Goal: find the biaxial strain in its plane at which TlI (single layer) has a minimum direct gap of 3.32 eV, give or take 0.01 eV. Method: r2SCAN in VASP 6.6.1. For this check, the available settings are 0, +1.5, +3 and +4.5 %, so the answer has to come from one of those.

Starting at +4.5 % gives 3.37 eV. The value from the first run is too high, and that run used the end setting of the range. So the only settings worth trying are on the opposite side. With +1.5 % the result is 3.26 eV. A linear estimate gives about +3.1 %. The closest available setting is +3 %, with 3.32 eV. This one is inside the tolerance, and the search ends with three runs.